Which of 11 crystals of space group Fm-3m that contain lithium has a shear modulus of 4.6 GPa, within 1.0 GPa? The shear modulus is computed one candidate at a time with PBE in VASP 6.6.1.

Previous calculations provide the mean nearest-neighbour distance for each candidate, listed below.

```
candidate   mean nearest-neighbour distance (Å)
Li3P                                      2.568
Cs2LiLaI6                                 3.293
Li3Ge                                     2.702
Li3Sb                                     2.837
Li6CdCl8                                  2.616
Li3As                                     2.655
Li3Bi                                     2.908
Cs2LiLaCl6                                2.893
NaLi3                                     3.166
Li3Ga                                     2.750
Li3Ag                                     2.791
```

Among crystals of space group Fm-3m that contain lithium, those with a larger mean nearest-neighbour distance have mostly had a lower shear modulus in earlier results. That guides which candidate to try. Starting with Li3As: 32.3 GPa. Since the value is too high, the next candidate is NaLi3, whose mean nearest-neighbour distance is larger (3.166 Å). Result: 3.9 GPa. It matches 4.6 GPa, which ends the search after two runs.